The aim is to find the pressure that brings the volume per atom of Al2In (I4/mmm) to 18.34 Å³, to within 0.10 Å³. Calculations use PBEsol in VASP. We can run at 0, 4, 8 and 12 GPa only.

We start at 12 GPa and obtain 16.87 Å³.

It is known that pressure lowers the volume per atom. As the current value is too low, the search moves to 8 GPa and obtains 17.51 Å³.

Linearly, the last two runs point to about 2.8 GPa. Running at 4 GPa, the nearest available, yields 18.31 Å³.

That is close enough to the target of 18.34 Å³, and the search stops here.

All runs, in the sequence in which they were carried out, are collected here.

| pressure (GPa) | volume per atom (Å³) |
|---|---|
| 12 | 16.87 |
| 8 | 17.51 |
| 4 | 18.31 |